### Screening of crystals that contain aluminium for a specified bulk modulus

Which of 10 crystals that contain aluminium has a bulk modulus of 238 GPa, within 8 GPa? Candidates are calculated one by one, using MEAM in LAMMPS 22 Jul 2025.

The volume per atom of each candidate is known from earlier calculations and is listed below.

```
candidate          volume per atom (Å³)
Al7Co (P2/m)                      15.30
MgAl4 (C2/m)                      17.78
AlN (zinc blende)                 10.40
Al6CoNi2 (P-31m)                  14.19
MgAl (R-3m)                       19.88
Mg5Al3 (Amm2)                     20.68
AlNi (R-3m)                       12.85
AlPt (CsCl type)                  14.03
Al6Co (C2/m)                      15.01
Al5CoNi4 (P4/mmm)                 11.90
```

In crystals that contain aluminium, earlier calculations show the bulk modulus tending to be lower when the volume per atom is larger. Candidates are chosen with this in mind.

First candidate: Al6Co, giving a bulk modulus of 101 GPa.

This is below the target, so a crystal with a smaller volume per atom was chosen next: Al5CoNi4, whose volume per atom is 11.90 Å³. It gives 158 GPa.

The value falls short of the target. We therefore moved to AlN, whose volume per atom is smaller at 10.40 Å³, and obtained 239 GPa.

That matches the target of 238 GPa, so this is the crystal being looked for.